This search goes through 11 crystals that contain germanium to find one with a maximum zone-centre phonon frequency without LO shift of 406 cm⁻¹ within 30 cm⁻¹. Candidates are calculated one by one using PBEsol in the unnamed plane-wave code. Before starting, here is the mean atomic mass of every candidate, taken as known.

```
candidate            mean atomic mass (u)
Si9Ge5 (R3m)                        43.99
GeSnSe2 (R-3m)                      87.32
CaCoNiGe2 (I-4m2)                   60.59
MgMnGe (P4/nmm)                     50.62
MgGeBiN (P3m1)                      79.98
Si4GeSnN8 (Pm)                      29.70
Zr2TiGeO8 (I-4)                     35.91
NiPd2IrGe2 (P4/nmm)                101.50
Si7Ge4C (Cm)                        41.59
Si7Ge5 (P3m1)                       46.65
Sr2CaGa3Ge3H3 (R3)                  53.78
```

Among crystals that contain germanium, a higher mean atomic mass mostly goes with a lower maximum zone-centre phonon frequency without LO shift, according to earlier results. That helps us decide which candidate to try. The search begins with Si9Ge5. Its maximum zone-centre phonon frequency without LO shift is 488 cm⁻¹. We are above the target. The next crystal, MgMnGe, has a higher mean atomic mass (50.62 u) and gives 296 cm⁻¹. The last two results give a linear estimate of about 46.82 u for the mean atomic mass. Of the crystals still left, Si7Ge5 is closest at 46.65 u. Its result is 482 cm⁻¹. The search stops here with no hit. Judging from the results and the selection rule, the mean atomic mass of the wanted crystal should lie between 46.65 u and 50.62 u, and no candidate left on the list has a mean atomic mass in that window. For reference, the nearest value came from Si7Ge5: 482 cm⁻¹.